Choosing among crystals of space group R-3m that contain selenium by volume per atom

Exercise: which of 10 crystals of space group R-3m that contain selenium has a volume per atom of 25.9 Å³, within 0.2 Å³? The volume per atom is calculated with PBE in the unnamed plane-wave code, one candidate at a time.

The mean atomic mass is known in advance for each crystal. Here are the values.

```
candidate  mean atomic mass (u)
Ge2Se3                    76.43
Cd2Se3                    92.35
HgSbSe2                  120.07
CdTeSe3                   95.38
Al3Se2                    47.78
Se3S2                     60.21
Hg2Se                    160.05
Ga3Se                     72.03
Mg3Cd2Se5                 69.26
Zn2Se3                    73.53
```

For crystals of space group R-3m that contain selenium, earlier results link the two properties: a higher mean atomic mass mostly comes with a larger volume per atom. This tells us which candidate to try. Start with Se3S2. Its volume per atom is 20.5 Å³. The value is below the target. The next candidate should have a higher mean atomic mass. We take HgSbSe2, whose mean atomic mass is 120.07 u. The result is 26.3 Å³. We are too high. A crystal with a lower mean atomic mass should help. CdTeSe3 has 95.38 u and gives 28.6 Å³. For CdTeSe3 the value moved the wrong way. The rule of thumb fails here. The mean atomic mass alone does not decide the result. We continue. We are too high. A crystal with a lower mean atomic mass should help. Mg3Cd2Se5 has 69.26 u and gives 22.0 Å³. By a linear estimate, the target needs a mean atomic mass of about 84.69 u. The nearest crystal left is Cd2Se3, with 92.35 u. Its value is 26.0 Å³. The search ends here, since this crystal is the one we looked for.